I wanted to find, among 11 crystals of four elements, one with a maximum zone-centre phonon frequency without LO shift of 625.3 cm⁻¹ give or take 30.0 cm⁻¹. Each candidate was calculated in turn with PET-MAD-S 1.6 in UPET. Earlier calculations give the mean nearest-neighbour distance of each candidate, listed in the table below.

| candidate | mean nearest-neighbour distance (Å) |
|---|---|
| Al2In4PN5 (P3m1) | 2.0805 |
| ZrHfTi2N4 (I-4m2) | 2.1722 |
| Ca4ScNbSe8 (C2/m) | 2.6755 |
| Li2WGeO6 (P4/m) | 1.9728 |
| SrPd2GeAs (I4mm) | 2.6915 |
| Ti4Mo2CN (P-3m1) | 2.2839 |
| InCuAg2Au (R3m) | 2.7784 |
| Ti2VWSi8 (C222) | 2.4965 |
| ScGaTe2H2 (Pmm2) | 2.2256 |
| AlGa2In2As5 (R3m) | 2.5009 |
| CsSnI2Br (P4/mmm) | 3.2555 |

For crystals of four elements, earlier results show that those with a larger mean nearest-neighbour distance mostly have a lower maximum zone-centre phonon frequency without LO shift, so I used that to guide the choice.

The first run, on CsSnI2Br, gives 55.5 cm⁻¹.

That is too low. The next candidate has a smaller mean nearest-neighbour distance. It is InCuAg2Au, at 2.7784 Å, and it gives 189.7 cm⁻¹.

The value is too low, so Ti4Mo2CN is tried next for its smaller mean nearest-neighbour distance of 2.2839 Å. It gives 625.6 cm⁻¹.

So this is the crystal I was looking for.